Aim of this experiment: find, among 10 crystals of four elements, one with an elastic constant C11 of 86.4 GPa (tolerance 4.0 GPa). Method: PET-OMAD-S in UPET, one candidate after the other.

The table below lists the mean nearest-neighbour distance of each candidate, known from earlier calculations.

<table>
<tr><th>candidate</th><th>structure</th><th>mean nearest-neighbour distance (Å)</th></tr>
<tr><td>BaNbAg2Sb4</td><td>P4mm</td><td>2.92</td></tr>
<tr><td>SrCu2SiS4</td><td>I-42m</td><td>2.28</td></tr>
<tr><td>Nb2Ge2SnC</td><td>I-4m2</td><td>2.35</td></tr>
<tr><td>NaMoSO</td><td>R3m</td><td>2.26</td></tr>
<tr><td>LiGaCdPt</td><td>F-43m</td><td>2.72</td></tr>
<tr><td>Ba2TiSbS6</td><td>P-3m1</td><td>2.64</td></tr>
<tr><td>Y2Sc2BN5</td><td>I4/mmm</td><td>1.94</td></tr>
<tr><td>MgPb2SeS2</td><td>I4/mmm</td><td>2.72</td></tr>
<tr><td>MgZn2SeS2</td><td>P3m1</td><td>2.37</td></tr>
<tr><td>Au4BN2Cl</td><td>P4/mmm</td><td>1.99</td></tr>
</table>

The choice is guided by earlier results for crystals of four elements. In those, crystals with a larger mean nearest-neighbour distance mostly show a lower elastic constant C11.

We start with MgZn2SeS2 and obtain an elastic constant C11 of 103.3 GPa. The value exceeds the target. A candidate with a larger mean nearest-neighbour distance is Ba2TiSbS6 (2.64 Å), and its result is 82.7 GPa. This value matches the target of 86.4 GPa, so the crystal is the one sought, and we stop here.